## Finding the biaxial strain in the (001) plane that brings Ga3InSbN3 (Cm) to a chosen density

We look for the biaxial strain in the (001) plane that brings the density of Ga3InSbN3 (Cm) to 5.314 g/cm³, within 0.010 g/cm³, using r2SCAN calculations in VASP. We can compute the crystal only at -2.4, -1.2, 0, +1.2 and +2.4 %.

At 0 %, the calculation returns 5.417 g/cm³.
So far the result is too high, and physics points the way: stretching a crystal usually lowers its density. The search therefore tries +1.2 % and obtains 5.361 g/cm³.
A straight line through the last two runs reaches the target at about +2.2 %. The nearest available setting is +2.4 %, and it gives 5.309 g/cm³.
The value falls inside the tolerance around the target, which ends the search after three runs.

The following table collects each calculation from the text, in the sequence in which it ran.

```
strain (%)	density (g/cm³)
0	5.417
1.2	5.361
2.4	5.309
```